The aim was to find the pressure at which the mean nearest-neighbour distance of Li2TaNbO6 (Amm2) reached 1.78 Å, within 0.01 Å. This was answered with PBEsol calculations in Quantum ESPRESSO. The set of settings was fixed in advance at 0, 5, 10 and 20 GPa, so runs could be made at these values only.

A first run at 0 GPa gave 1.90 Å. With the value so far too high, the search moved to the side indicated by the physics, because pressure usually brings the atoms closer together. The run at 10 GPa gave 1.84 Å. The last two runs, joined by a straight line, met the target near 20.0 GPa. The next run used 20 GPa, as near as was available, and gave 1.78 Å. This was close enough to 1.78 Å, and the search was closed after three runs.